Calculations with HSE06 in the unnamed code are used to find the biaxial strain in the (001) plane at which the density of AlCuTe2 (I-42d) equals 5.31 g/cm³ to within 0.01 g/cm³. Runs can only be made at the following settings: -2.4, -1.6, -0.8 and 0 %.

The first run, at 0 %, gives 5.19 g/cm³. The result so far is too low, and stretching a crystal usually lowers its density. On that basis the search continues with -0.8 %, which returns 5.23 g/cm³. Fitting a straight line to the last two results puts the target near -2.40 %. A run at -2.4 %, the nearest available setting, yields 5.31 g/cm³. The search ends here, since the result is close enough to the target. Total: three runs.